Calculations with PBE+D4 in CP2K were run to find the biaxial strain in the (111) plane that brought the minimum direct gap of Ca3SbN (Pm-3m) to 0.31 eV within 0.01 eV. No runs could be made outside the settings -3, -2, -1 and 0 %.

The starting point was 0 %. The result was 0.34 eV.

Since the first run was already at the limit of the range and gave too high a value, the remaining settings all lay in one direction. -1 % was selected next. Result: 0.29 eV.

The search ended without a match. -1 % and 0 % were adjacent settings whose results bracketed 0.31 eV, yet both fell outside the tolerance. -1 % came closest at 0.29 eV, and a straight line between the two results reached the target at roughly -0.6 %.